I search for the biaxial strain in the (100) plane at which the density of SnO2 (rutile) comes to 7.02 g/cm³, accepting a deviation of 0.02 g/cm³. Each run is an r2SCAN+rVV10 calculation in the unnamed code. Only the following settings can be computed: -3, -1.5, 0, +1.5 and +3 %.

A first run at 0 % yields 6.95 g/cm³. -1.5 % is the next setting I try, because the value is too low and stretching a crystal usually lowers its density. It yields 7.03 g/cm³.

The run at -1.5 % gives 7.03 g/cm³, which lies within the tolerance. So the answer is -1.5 %, found in two runs. For exactly 7.02 g/cm³, interpolation between my runs gives about -1.31 %.